The task was to find the biaxial strain in the (110) plane that brought the volume per atom of SiO2 (Fd-3m) to 16.557 Å³, within 0.040 Å³. Calculations were done with BKS in LAMMPS 22 Jul 2025. Only the settings -2, -1, 0, +1 and +2 % were accessible to the calculations.

We started at 0 %, which gave 16.928 Å³. Because stretching a crystal usually gives it more volume, and the value so far was too high, we moved to -2 %. It gave 16.574 Å³. The value was within the tolerance, which ended the search.